## Adjusting thickness of a hydrogen-capped film with (11-20) faces to reach a target electron affinity in SiGe3 (R3m)

The task is to find the thickness of a hydrogen-capped film with (11-20) faces that brings the electron affinity of SiGe3 (R3m) to 3.47 eV within 0.01 eV. To this end, calculations were performed with PBEsol in SIESTA. Before the present calculations, PBE had been used to relax the crystal structures. Only the settings 6, 8, 10 and 12 Å are open to calculation in the present work.

The initial run was made at 10 Å and produced 3.45 eV. This value is too low, and a single run does not show in which direction to proceed. A second run was therefore made at 8 Å, giving 3.26 eV. The last step went in the wrong direction, so the next run was made on the other side, at 12 Å. It gave 3.47 eV. The result is within the tolerance, so no further runs are required.